### Search over biaxial strain in the (100) plane for a prescribed density of BaLi4MgSi2 (Pmm2)

This section describes a search for the biaxial strain in the (100) plane at which the calculated density of BaLi4MgSi2 (Pmm2) equals 2.49 g/cm³ within 0.01 g/cm³. All runs used PBEsol as implemented in VASP 6.6.1. Runs are available at -3.6, -2.4, -1.2 and 0 % and at no other settings.

A calculation at -2.4 % gives a value of 2.59 g/cm³. The value obtained so far is too high. Since stretching a crystal usually lowers its density, the next run was made at 0 %, which gives 2.49 g/cm³. This lies within the tolerance, and the search ends here.